Screening crystals that contain antimony by maximum zone-centre phonon frequency without LO shift

The task: find, among 14 crystals that contain antimony, a crystal whose maximum zone-centre phonon frequency without LO shift equals 668 cm⁻¹ to within 20 cm⁻¹. SevenNet-l3i5 calculations in SevenNet 0.13.0 handle one candidate at a time. For each candidate, the table gives the volume per atom known from earlier calculations.

| candidate | structure | volume per atom (Å³) |
|---|---|---|
| Ga4SbAs3 | Amm2 | 25.2 |
| BiSbO4 | P-4m2 | 12.9 |
| Fe3NiSb4 | P2/m | 17.1 |
| CaZrNi2Sb2 | R3m | 20.7 |
| Li2NbSbS6 | R3 | 20.1 |
| In4SbAs3 | Cmmm | 25.1 |
| K2TaSbO6 | P4/mmm | 13.0 |
| Ga6Sb3As2P | P31m | 26.0 |
| HfCrSb2 | P-3m1 | 22.3 |
| MnFeSb2O6 | R3 | 13.2 |
| GaBSbAs | P3m1 | 19.8 |
| AlInSbN | R3m | 22.3 |
| Li4YSbO6 | C2 | 10.7 |
| Ca2Au3Sb3O8 | R32 | 15.2 |

Earlier results on crystals that contain antimony guide the search. In that group, crystals whose volume per atom is larger mostly have a lower maximum zone-centre phonon frequency without LO shift. The first candidate is In4SbAs3, and its maximum zone-centre phonon frequency without LO shift comes out as 126 cm⁻¹. We need a smaller volume per atom and take BiSbO4, with 12.9 Å³. It returns 570 cm⁻¹. The result falls short of the target. Next comes Li4YSbO6, whose volume per atom is smaller at 10.7 Å³, and it yields 671 cm⁻¹. This meets the target 668 cm⁻¹, so this crystal is the one we look for. The search ends after three runs.